Which of 11 crystals of space group P-4m2 has a mean nearest-neighbour distance of 2.05 Å, within a tolerance of 0.03 Å? To answer this, the mean nearest-neighbour distance is computed for each candidate in turn with MACE-MPA-0 in MACE 0.3.16.

For all candidates, the mean atomic mass is available beforehand and appears in the table that follows.

<table>
<tr><th>candidate</th><th>mean atomic mass (u)</th></tr>
<tr><td>TiSi3C4</td><td>23</td></tr>
<tr><td>Al2Ga2Sb3P</td><td>74</td></tr>
<tr><td>Mn3SnN</td><td>60</td></tr>
<tr><td>V6NiSi</td><td>49</td></tr>
<tr><td>Hf2CoPt3Si4</td><td>111</td></tr>
<tr><td>Co3Ni3CuPt</td><td>76</td></tr>
<tr><td>Cu2SO</td><td>44</td></tr>
<tr><td>FePd3Pt4</td><td>144</td></tr>
<tr><td>Hf2GeSnO8</td><td>56</td></tr>
<tr><td>GaInN2</td><td>53</td></tr>
<tr><td>ScZnInC2</td><td>50</td></tr>
</table>

For crystals of space group P-4m2, the mean atomic mass and the mean nearest-neighbour distance have been found to rise together in most cases, which informs the selection of the next candidate. The search begins with TiSi3C4, for which the calculation gives 1.92 Å. Since the value falls short of the target, the search turns to a crystal with a higher mean atomic mass, namely Cu2SO (44 u). The result is 2.06 Å. This crystal thus satisfies the condition of the search, which ends here.